Finding the strain along [001] under uniaxial stress that gives Si3SnO8 (Cmmm) a chosen band gap

At which strain along [001] under uniaxial stress does the band gap of Si3SnO8 (Cmmm) come to 3.78 eV, within 0.01 eV? I used LDA calculations in VASP 6.6.1 to find out. I can only run the calculation at the following settings: -2.4, -1.6, -0.8 and 0 %.

At 0 %, the first run gives 3.61 eV. My first run used a setting at one end of the range, and its value came out too low. That leaves only the settings on one side, so I ran -0.8 % next. It gives 3.69 eV.

The linear estimate from the last two runs is about -1.70 %. I used -1.6 %, the nearest setting available, and it gives 3.77 eV. That result lies close enough to the target of 3.78 eV, and the search stops after three runs.